Calculations with LDA, run in ABINIT, are used to find the strain along [110] under uniaxial stress at which AlN (rock salt) has a mean nearest-neighbour distance of 1.9696 Å to within 0.0020 Å. Only the following settings can be calculated: -3, -2, -1 and 0 %.

Starting at 0 % gives 2.0018 Å. So far the value is too high. It is known that stretching a crystal usually moves its atoms apart. Accordingly, -1 % is tried next and gives 1.9909 Å. A linear estimate from the last two runs puts the target near -3.0 %. The closest setting available, -3 %, gives 1.9694 Å. That is close enough to 1.9696 Å, and the search finishes here.